Problem: determine the pressure that gives BN (zinc blende) a volume per atom of 5.73 Å³ ± 0.01 Å³. Method: PET-OMAD-S, as run in UPET 0.3.1. Calculations are available only at the following settings: 0, 2, 4, 6 and 8 GPa.

The search starts at 0 GPa. The result there is 5.85 Å³. Result so far: too high. Physical basis for the next step: pressure lowers the volume per atom. Next setting: 4 GPa, giving 5.79 Å³.

A straight line through the last two points puts the target near 8.0 GPa. We run at 8 GPa, the nearest available setting, and obtain 5.73 Å³. This agrees with the target of 5.73 Å³ to within the tolerance, which ends the search after three runs.